Selecting from crystals of space group P4/mmm by mean nearest-neighbour distance

Among 12 crystals of space group P4/mmm, one with a mean nearest-neighbour distance of 2.49 Å, within 0.04 Å, is sought. The mean nearest-neighbour distance is obtained with PET-MAD-S 1.6 in UPET 0.3.1, one candidate per run. The mean atomic mass is already known for every candidate and is listed below.

```
candidate	mean atomic mass (u)
Te	128
Hg2Pt	199
KTlPb2I6	142
ZrHf3C4	84
ZrHfSe4	98
CuSnPF	58
CaMgCl4	34
YH2F	27
K2TaNbO6	45
La2MgTlAg4	117
BaSrCl4	61
Ba2TiMoO6	51
```

Among crystals of space group P4/mmm, a higher mean atomic mass has mostly gone with a larger mean nearest-neighbour distance in earlier results. The choice of candidates follows this trend.

Starting with BaSrCl4, the result is 3.07 Å. To bring the value down, YH2F is calculated next, with a lower mean atomic mass of 27 u. It yields 2.14 Å. Joining the two most recent results by a straight line indicates a mean atomic mass of about 40 u. Among those left, K2TaNbO6 (45 u) lies nearest and gives 2.16 Å. The value falls short of the target, so the search moves to a higher mean atomic mass. CuSnPF, at 58 u, gives 2.23 Å. No remaining candidate has a mean atomic mass between 58 u and 61 u, which is where the results and the search rule place the wanted crystal. The search therefore ends without a match after four runs. Of the crystals computed, CuSnPF came closest, with 2.23 Å.